Which of 10 crystals that contain tantalum has an elastic constant C13 of 162.67 GPa, within 5.00 GPa? We calculate the elastic constant C13 for one candidate at a time, with SevenNet-l3i5 in SevenNet. The volume per atom of each candidate is known from earlier calculations:

| candidate | volume per atom (Å³) |
|---|---|
| TaNbCo9Mo (R3m) | 11.9 |
| Ta2Mo2CN (I-4m2) | 13.1 |
| Ta2Al3Pt (P6_3/mmc) | 15.7 |
| Hf2Ta3NbN6 (P-6m2) | 11.1 |
| LaCeTa2SeS (P4mm) | 25.2 |
| TiTaNbSi3 (I4mm) | 17.1 |
| BaTaNO2 (P4/mmm) | 14.2 |
| TaAl2Cu (P4/mmm) | 14.8 |
| TiTa3Al2C2 (P3m1) | 14.4 |
| TaMoN2 (P-3m1) | 10.9 |

Earlier results show that for crystals that contain tantalum the volume per atom and the elastic constant C13 mostly move in opposite directions: a larger volume per atom, a lower elastic constant C13. The choice follows this rule.

We start with Hf2Ta3NbN6. Its elastic constant C13 comes out as 201.63 GPa. This is too high, so next is a crystal with a larger volume per atom: TiTa3Al2C2, with 14.4 Å³. It gives 122.41 GPa. A straight line through the last two results puts the target at a volume per atom of about 12.7 Å³. Of the remaining candidates, Ta2Mo2CN comes nearest (13.1 Å³) and gives 149.15 GPa. A straight line through the last two results meets the target at a volume per atom of about 12.4 Å³, so we calculate TaNbCo9Mo, the nearest remaining at 11.9 Å³, and get 164.47 GPa. This crystal is therefore the one looked for. Search complete after four runs.